The question is which of 12 crystals of four elements has a maximum zone-centre phonon frequency without LO shift within 20.0 cm⁻¹ of 763.2 cm⁻¹. Calculations with MACE-MPA-0 in MACE are made for one candidate after another. The candidates are listed below together with their volume per atom. Each value is taken from earlier calculations.

| candidate | structure | volume per atom (Å³) |
|---|---|---|
| TiAlCuPt | F-43m | 14.56 |
| La2SnPbO6 | R-3 | 16.70 |
| Zr2HfSiO8 | I-4 | 11.03 |
| HfNbPb2O6 | I4mm | 14.45 |
| Lu2TaNbO8 | C2 | 12.07 |
| MnFeNi9Pt | P3m1 | 11.64 |
| Ba2NbSbO6 | Amm2 | 16.02 |
| HfZn2SnO6 | P2_1/c | 11.50 |
| CuAgRhRu | F-43m | 14.72 |
| Ba2CaNb3O9 | Cmmm | 13.90 |
| LiAu2Sn2Pb | R3m | 25.03 |
| Zr2TiPb3O9 | Pm | 14.70 |

Among crystals of four elements, a larger volume per atom mostly goes with a lower maximum zone-centre phonon frequency without LO shift, as earlier results show. The search uses this to choose the next candidate.

The first candidate, HfNbPb2O6, gives 693.6 cm⁻¹. A result that is too low calls for a smaller volume per atom. The candidate Ba2CaNb3O9 has 13.90 Å³. It yields 572.9 cm⁻¹. The rule of thumb fails for Ba2CaNb3O9, whose result moved away from the target. The volume per atom does not determine everything. Being below the target, this calls for a candidate with a smaller volume per atom. HfZn2SnO6, at 11.50 Å³, gives 703.7 cm⁻¹. Since the result is too low, Zr2HfSiO8 is chosen next for its smaller volume per atom of 11.03 Å³. It yields 773.1 cm⁻¹. The target was 763.2 cm⁻¹, and this result lies within the tolerance. This crystal is therefore the one that was sought.